We searched for the biaxial strain in the (0001) plane that gave ZnO (wurtzite) a density of 5.770 g/cm³, within 0.007 g/cm³. The calculations used PET-MAD-S 1.6 in UPET. We could run the calculations at -2.25, -1.5, -0.75 and 0 % and at no other settings.

The search began at −2.25 %, which gave 5.862 g/cm³.

Stretching a crystal usually lowers its density. The value so far was too high, so this fixed the side to search. We ran −1.5 % and obtained 5.815 g/cm³.

A linear estimate put the target at about −0.78 %. The next run used −0.75 %, the nearest setting. Result: 5.769 g/cm³.

The target was 5.770 g/cm³, and this result fell within the tolerance. The search ended.